Finding the biaxial strain in the (001) plane that gives Si5GeN8 (Pm) a chosen volume per atom

At which biaxial strain in the (001) plane does the volume per atom of Si5GeN8 (Pm) reach 11.783 Å³, within 0.030 Å³? Calculations with GFN1-xTB in tblite 0.8.0 answer this. The choice is limited to 0, +1, +2 and +3 %, since these are the only settings at which runs can be made.

The result of the first run, at 0 %, is 11.564 Å³. Here the value is too low, and stretching a crystal usually gives it more volume. This points to +1 % as the next setting, which yields 11.697 Å³. A linear estimate from the last two results places the target near +1.6 %, so the next run is at +2 %, the closest setting. It gives 11.829 Å³. Neither of the adjacent settings +1 % and +2 % gives a result within the tolerance, although the target of 11.783 Å³ lies between them. The nearer one is +2 %, with 11.829 Å³. If the result varied linearly between them, the target would be reached at about +1.7 %.

All runs from the preceding steps appear in the table below, kept in the order in which they were made.

```
strain (%)  volume per atom (Å³)
0                         11.564
1                         11.697
2                         11.829
```